## Tuning the density of Li2SbOF5 (P3_1) by biaxial strain in the (0001) plane

To establish the biaxial strain in the (0001) plane at which the density of Li2SbOF5 (P3_1) equaled 3.73 g/cm³ to within 0.01 g/cm³, a series of MACE-MPA-0 calculations was run in MACE 0.3.16. Only the settings -1.6, -0.8, 0, +0.8 and +1.6 % were available for the calculations.

At −0.8 %, the initial run resulted in 3.88 g/cm³. The value obtained so far was too high. Since stretching a crystal usually lowers its density, the search moved to +0.8 %, which gave 3.78 g/cm³. A linear estimate from the last two runs placed the target near +1.60 %. The run at +1.6 %, the closest available setting, yielded 3.73 g/cm³. This value fell within the tolerance, so the search was concluded after three runs.